For BaTiO3 (P4mm), we look for the biaxial strain in the (001) plane that brings the band gap to 1.829 eV, allowing a deviation of 0.004 eV, and we do so by running RPBE calculations in SIESTA. The calculations, however, can be carried out only at -3.6, -2.4, -1.2 and 0 %, so any answer has to come from among these settings.

At 0 %, the first calculation gives a value of 1.746 eV. The first run was made at one end of the range of settings, and its value came out too low. Only settings on one side of it are left to try, so we turn next to −2.4 %, which gives 1.808 eV. A linear estimate from the last two runs places the target near −3.2 %. The nearest setting we can use is −3.6 %, and there the calculation gives 1.830 eV. The result therefore lies close enough to the target of 1.829 eV, and we stop after three runs.